We had 11 crystals of three elements and wanted one with a density of 4.410 g/cm³, give or take 0.300 g/cm³. Each candidate took its own PET-OMat-S calculation in UPET 0.3.1, one after the other. The table below gave the mean atomic mass of each candidate, known before the search started.

\begin{tabular}{lrr}
\hline
candidate & structure & mean atomic mass (u) \\
\hline
NaBiSe2 & R-3m & 97.5 \\
FeSbTe & P2\_1/c & 101.7 \\
MnCo2Pd2 & R3m & 77.1 \\
SnPbO3 & R3m & 74.8 \\
Zr3SnO8 & Amm2 & 43.4 \\
Sc2BC2 & I4/mmm & 24.9 \\
TiTa2C3 & P-3m1 & 74.3 \\
Ti3Ta3Al2 & R32 & 92.6 \\
Zn2AuRe & P4/mmm & 128.5 \\
Be4CuAs3 & P-6m2 & 40.5 \\
ZnIn2S4 & I-4 & 60.5 \\
\hline
\end{tabular}

We relied on a trend from earlier results for crystals of three elements: a higher mean atomic mass mostly came with a higher density. The search began with Zn2AuRe, at 13.956 g/cm³. That was too high, so the next crystal had a lower mean atomic mass. It was Be4CuAs3, with 40.5 u, and it gave 4.567 g/cm³. So this crystal was the one, and the search ended.